The question considered here is the biaxial strain in its plane at which GeSnSe4 (single layer) attains a band gap of 0.297 eV, with a tolerance of 0.006 eV. Calculations with LDA, carried out in GPAW 26.7.0, are used to answer it. Calculations are available only at 0, +0.8, +1.6 and +2.4 %.

At 0 %, the starting point, the calculation gives 0.176 eV. A value that is too low at the very edge of the range leaves only one direction open. Accordingly, +0.8 % is tried next, with a result of 0.219 eV.

A straight line through the two most recent results suggests the target near +2.25 %. The closest available setting is at +2.4 %, and there the value is 0.295 eV. This lies within the tolerance, and no further runs are required.